Which of 16 crystals that contain magnesium has a volume per atom of 24.79 Å³, within 0.70 Å³? We calculate the volume per atom for one candidate at a time, with PET-OMat-S+D3(BJ) in UPET. One property is known from the start: the mean atomic mass. The table lists it for every candidate.

```
candidate,mean atomic mass (u)
Mg2Zn4Te3S3 (Cm),65.76
Mg3Zn3TeSe5 (P31m),65.96
MgZn2TeSe2 (P3m1),73.43
MgZnO2 (Pmc2_1),30.42
LiMgP (half-Heusler),20.74
MgF2 (Imma),20.77
MgInSiN3 (Cc),34.87
CaMg2N2 (P-3m1),23.34
MgZnCl4 (P2/m),38.58
MgGaSe2I (P2/m),75.77
MgZnIn4O8 (F-43m),48.35
MgHf2ZnO6 (R3),54.27
MgZnCd2Te4 (P3m1),103.11
MgBe2P2 (P-3m1),20.86
LiMg6AlO8 (P4/mmm),19.23
MgZn3Te4 (P-43m),91.36
```

Earlier results for crystals that contain magnesium show a pattern. Those with a higher mean atomic mass mostly have a larger volume per atom. This guides the choice of the next candidate.

The first candidate is MgZnCl4. Its volume per atom comes out at 21.66 Å³. That falls short. Next is MgZnIn4O8, whose mean atomic mass is higher at 48.35 u. The calculation yields 12.99 Å³. The result for MgZnIn4O8 moved away from the target, against the rule of thumb. So the mean atomic mass is not all that counts. The search goes on. To bring the value up, we need a higher mean atomic mass. MgZn3Te4 has 91.36 u and gives 29.37 Å³. A linear estimate puts the ideal mean atomic mass at about 79.33 u. Among those left, MgGaSe2I is nearest with 75.77 u. It gives 27.08 Å³. A straight line through the last two results puts the target at a mean atomic mass of about 60.18 u. Of the crystals left, Mg2Zn4Te3S3 comes closest, at 65.76 u. It gives 24.84 Å³. This is the crystal the search was looking for.